Finding the shear strain between [001] and [110] at which the mean nearest-neighbour distance of Ba2ZrSnO6 (Fm-3m) is 2.2383 Å, within 0.0005 Å, took several PBEsol calculations in the unnamed plane-wave code, which I describe below. The settings open to us are 0, +1.2, +2.4 and +3.6 %, and no other values can be run.

My starting point was +3.6 %, and the result there was 2.2342 Å. Since the starting run sat at the extreme end of the range and its result was already too low, the search could only move the other way. I tried +1.2 % next and got 2.2395 Å. With the target somewhere between the results at +1.2 % and +3.6 %, I chose +2.4 %, between the two, and obtained 2.2369 Å. The search ended without a match. The target of 2.2383 Å lies between the results for the neighbouring settings +1.2 % and +2.4 %, but neither comes within the tolerance. +1.2 % is the closer one, giving 2.2395 Å. Interpolating linearly between the two, the target would be reached at about +1.8 %.